I looked for the share of Y replaced by Zr at which YP (rock salt) has a lattice parameter a of 5.574 Å, allowing 0.005 Å either way, and used PBEsol in GPAW for every run. Runs can be done at 0, 6.25, 12.5 and 25 % and at no other setting.

I started at 12.5 %, which gave 5.545 Å.

The value is too low, and one run alone does not show the direction. A second run at 6.25 % gave 5.574 Å. Since this lies within the tolerance, no further runs were needed. The search took two runs in total.